**Selection of crystals of four elements with a given maximum zone-centre phonon frequency without LO shift**

The aim is to find, among 13 crystals of four elements, one with a maximum zone-centre phonon frequency without LO shift of 655 cm⁻¹ within 30 cm⁻¹. Candidates are calculated one after the other with PBEsol in the unnamed code. Values of the mean nearest-neighbour distance for all candidates were available from earlier calculations and are collected below.

| candidate | structure | mean nearest-neighbour distance (Å) |
|---|---|---|
| LaTaSi2O8 | I-4m2 | 1.7428 |
| Mg2SiGeN4 | Pc | 1.8588 |
| Hf2TaNbC4 | P4/mmm | 2.2427 |
| Al6CoNiCu2 | P3m1 | 2.4159 |
| Sr4TaRhO8 | C2/m | 2.1115 |
| ScInCdO4 | R3m | 2.1044 |
| Zn3Hg3Se2S4 | P3m1 | 2.4217 |
| Nb3Al2WC2 | P3m1 | 2.3136 |
| Li2WSiO6 | P4/m | 1.9084 |
| TiMnCo4Pb2 | P4/nmm | 2.6114 |
| Cd3Hg2SeS4 | I-4m2 | 2.5425 |
| Sr2LaNbO6 | Fm-3m | 2.2194 |
| Ag2HgSiTe4 | I-42m | 2.6284 |

Among crystals of four elements, a larger mean nearest-neighbour distance has mostly gone with a lower maximum zone-centre phonon frequency without LO shift in earlier results, and the search uses this as a guide. Starting with Al6CoNiCu2, the result is 377 cm⁻¹. This lies below the target. With its smaller mean nearest-neighbour distance of 2.1115 Å, Sr4TaRhO8 is calculated next and gives 851 cm⁻¹. A linear estimate from the last two results places the target near a mean nearest-neighbour distance of 2.2374 Å. The closest remaining candidate is Hf2TaNbC4, at 2.2427 Å, with 663 cm⁻¹. This result lies within the tolerance, so this crystal is the one looked for.